For 11 crystals of space group I-4, the band gap is computed candidate by candidate with LDA in Quantum ESPRESSO until one reaches 6.4 eV within 0.2 eV. Input structures were relaxed with PBEsol in a separate step. The mean atomic mass of each candidate is known beforehand and listed below.

| candidate | mean atomic mass (u) |
|---|---|
| BeTeO4 | 33.4 |
| AlAsO4 | 27.7 |
| ScAl2GaN4 | 28.1 |
| LiSiBO4 | 15.7 |
| Mg4ZrGeO8 | 27.8 |
| Ga2CuAgSe4 | 78.3 |
| Al2GaBN4 | 23.8 |
| Zn5Te4Se | 91.6 |
| Al2GaInN4 | 36.8 |
| Ag2SnPbTe4 | 131.5 |
| YGaCu2S4 | 51.7 |

Among crystals of space group I-4, previous calculations indicate that those with a higher mean atomic mass mostly have a smaller band gap, which is used to select the next candidate.

The first candidate, Ag2SnPbTe4, gives a band gap of 0.0 eV. The last value lies below the target. Moving to a lower mean atomic mass, Al2GaBN4 (23.8 u) is calculated, and 3.0 eV is obtained. The result is too low. Next is a crystal with a lower mean atomic mass: LiSiBO4, with 15.7 u. It gives 6.4 eV. This crystal is therefore identified as the one sought, and no further candidates are examined.